We searched for the biaxial strain in the (0001) plane that brought the volume per atom of Si5GeSnC5 (P3m1) to 12.97 Å³, to within 0.02 Å³, using PBE calculations in VASP 6.6.1. Only a fixed set of settings was available for the simulations: -1, -0.5, 0, +0.5 and +1 %.

Starting at 0 %, the calculation returned 12.79 Å³. With the current value too low, the search drew on a basic fact: stretching a crystal usually gives it more volume. Following it, the next run was made at +1 % and gave 12.98 Å³.

That was close enough to 12.97 Å³, and the search ended after two runs. The runs, interpolated, placed exactly 12.97 Å³ near +0.947 %.